**Screening crystals that contain lead for a specified formation energy**

Which of 16 crystals that contain lead has a formation energy of −0.4193 eV/atom, within 0.0400 eV/atom? We calculate the formation energy with PET-OMat-S in UPET, one candidate at a time. The table below lists the mean nearest-neighbour distance for every candidate, taken from earlier calculations.

```
candidate            mean nearest-neighbour distance (Å)
Li2CdPb (F-43m)                                     3.03
LiTiPbH6 (P4_2/mmc)                                 1.91
FePb2TeSe2 (P3m1)                                   2.91
PbS (P6_3mc)                                        2.87
SiGePbC (R3m)                                       2.13
Pb3Se2S (Immm)                                      3.05
AlCo3Pb2 (I4/mmm)                                   2.65
BaPbS2 (P2_1/c)                                     2.88
CdPb3Te4 (Imma)                                     3.13
Si4PbC5 (I-4)                                       1.93
V2GePb (Pmmm)                                       2.71
Si4PbC5 (P3m1)                                      1.92
YPbBi2 (P4/mmm)                                     3.43
Th3Co3SnPb2 (Amm2)                                  2.84
CdPbTe2 (P3m1)                                      2.95
Sr4Pb3 (I-43d)                                      3.45
```

The choice of the next candidate follows a trend seen in earlier results for crystals that contain lead: a larger mean nearest-neighbour distance mostly comes with a lower formation energy. The first candidate is CdPb3Te4, and its formation energy comes out as −0.3699 eV/atom. We are above the target and move to YPbBi2, whose mean nearest-neighbour distance of 3.43 Å is larger. This gives −0.3388 eV/atom. The result for YPbBi2 moves away from the target, against the rule of thumb, so the mean nearest-neighbour distance is not all that counts. We continue the search. Since the result exceeds the target, the next candidate has a larger mean nearest-neighbour distance. We take Sr4Pb3 (3.45 Å) and find −0.4319 eV/atom. The crystal therefore satisfies the condition, and the search stops here.